Using HSE06 in the unnamed code, we will calculate the maximum zone-centre phonon frequency without LO shift of 9 crystals of the CdI2 type one by one until we find one at 219.50 cm⁻¹, allowing a deviation of 10.00 cm⁻¹. Before we start, let's look at the mean nearest-neighbour distance of each candidate, as found in earlier calculations.

```
candidate  mean nearest-neighbour distance (Å)
BaPb2                                   3.2413
BaSi2                                   2.7302
Zr2N                                    2.2662
Hf2N                                    2.2586
Cu2Ru                                   2.5799
Cu2Rh                                   2.5729
BaGe2                                   2.8452
Cu2Ir                                   2.5788
BaSn2                                   3.1316
```

Here a trend helps: among crystals of the CdI2 type, a larger mean nearest-neighbour distance mostly goes with a lower maximum zone-centre phonon frequency without LO shift, according to earlier results. This guides which candidate to try next.

We begin with BaPb2. Its calculated maximum zone-centre phonon frequency without LO shift is 108.18 cm⁻¹. This is too low, so a crystal with a smaller mean nearest-neighbour distance is taken next: BaGe2, with 2.8452 Å. It gives 220.34 cm⁻¹. That value is close enough to the target of 219.50 cm⁻¹, and this crystal is the one the search was after. It took two runs.